Target transverse speed of sound search across crystals of 5 elements

Goal: find which of 15 crystals of 5 elements has a transverse speed of sound of 3.534 km/s, within 0.070 km/s. We calculate the transverse speed of sound one candidate at a time with MACE-MPA-0 in MACE 0.3.16.

We already have the mean atomic mass of each candidate, listed here:

```
candidate,mean atomic mass (u)
Na4MgZnSi2O8 (P1),22.9
TiSi2GeN4O2 (P1),26.5
Ba4Zr2SnPbO12 (I4/mmm),62.5
AlGa2BP3N (Pm),35.5
ZrHfTiGeO8 (P2),43.2
BaZrAl4SiGe3 (Pm),58.2
AlGa3GeSb2Te (Cm),85.0
ZnGa2In2CdO8 (Pm),48.2
Al3B3SbP2N3 (P31m),28.3
LaScAlBiO6 (R3),51.6
SrLi8MgB4O12 (P2/m),15.5
Al8CoNiCu4Pt2 (Fmm2),61.1
Y2Re4SiGeC2 (Amm2),104.7
Mg3SiGe2P3N3 (P31m),31.8
Al2Ga3InP3N3 (P31m),42.7
```

The choice follows a trend from earlier results: in crystals of 5 elements, the mean atomic mass and transverse speed of sound mostly move in opposite directions, so a higher mean atomic mass points to a lower transverse speed of sound.

We begin the search at Al8CoNiCu4Pt2, which yields 2.155 km/s. We need a higher value and turn to SrLi8MgB4O12, with a lower mean atomic mass of 15.5 u. It returns 3.711 km/s. Linear estimate: a mean atomic mass of about 20.7 u. Nearest remaining candidate: Na4MgZnSi2O8 (22.9 u). Result: 3.499 km/s. This is the crystal we want, and the search ends.